Which biaxial strain in the (0001) plane gives Si3N4 (P31c) a minimum direct gap of 4.7 eV? We accept any result within 0.1 eV. To find out, we run r2SCAN calculations in VASP. Keep in mind how the structures were prepared. They were relaxed earlier with PBEsol. Only the following settings can be chosen for a run: 0, +1, +2 and +3 %.

At 0 %, the first calculation yields 5.3 eV. The first run sat at one end of the range of settings, and its result came out too high. That leaves settings on one side only. The next run, at +1 %, gives 5.1 eV. Draw a straight line through the last two runs. It reaches the target at about +3.0 %. The nearest available setting is +3 %, which gives 4.7 eV. This is within the tolerance. So the search stops here.